An effective hole mass of 0.77 mₑ, within 0.04 mₑ, is the target of this search among 12 crystals of space group Pmn2_1. For each candidate, the effective hole mass is obtained from a separate rev-vdW-DF2 calculation in Quantum ESPRESSO 7.5. Values of band gap from earlier calculations are given for each candidate in the following table.

| candidate | band gap (eV) |
|---|---|
| SiSnSe2F2 | 1.17 |
| Mo2Se3S | 0.81 |
| GeSnPCl | 0.92 |
| Ge2NCl | 0.87 |
| Ge2NF | 0.72 |
| GeO | 1.22 |
| SiPbS2F2 | 1.58 |
| WMoO6 | 1.24 |
| SiSnTe2F2 | 0.50 |
| W2TeSe3 | 0.83 |
| SnPbTeSe | 0.59 |
| SiSnS2F2 | 1.15 |

Earlier results for crystals of space group Pmn2_1 show that those with a larger band gap mostly have a larger effective hole mass. This is used to guide the choice of candidates.

1. The search starts with SiSnS2F2, which gives 1.19 mₑ.
2. The last result exceeds the target. A candidate with a smaller band gap is therefore calculated: Ge2NCl (0.87 eV), which yields 0.79 mₑ.

This is within the tolerance around the target of 0.77 mₑ, so this crystal is the one sought. The search is ended after two runs.